At which strain along [100] under uniaxial stress does the uniaxial stress of FeNi (P4/mmm) reach 8.818 GPa, within 0.900 GPa? PBEsol calculations in the unnamed plane-wave code answer this. Calculations are available only at -3, -1.5, +1.5 and +3 %.

The search begins at -3 % with a result of -9.925 GPa.

The current result is too low, and more stretching needs more tensile stress. The search therefore moves to -1.5 %. This gives -4.692 GPa.

Drawing a straight line through the last two runs puts the target near +2.4 %. The closest available setting is +3 %, which gives 8.528 GPa.

The result lies within the tolerance, and the search stops here.

In the following table, the runs are listed in the order in which they were carried out.

| strain (%) | uniaxial stress (GPa) |
|---|---|
| -3 | -9.925 |
| -1.5 | -4.692 |
| 3 | 8.528 |